Using r2SCAN+SOC in the unnamed code, I look for the biaxial strain in the (001) plane at which the volume per atom of LaTaO4 (Pbca) equals 13.703 Å³, within 0.030 Å³. For this exercise, runs are possible at -2.4, -1.2, 0, +1.2 and +2.4 % only.

Starting at 0 %, I obtain 13.844 Å³. The value so far is too high. Since stretching a crystal usually gives it more volume, I know which side to search on, and I try -1.2 % next. It gives 13.704 Å³. That is within the tolerance, which ends the search.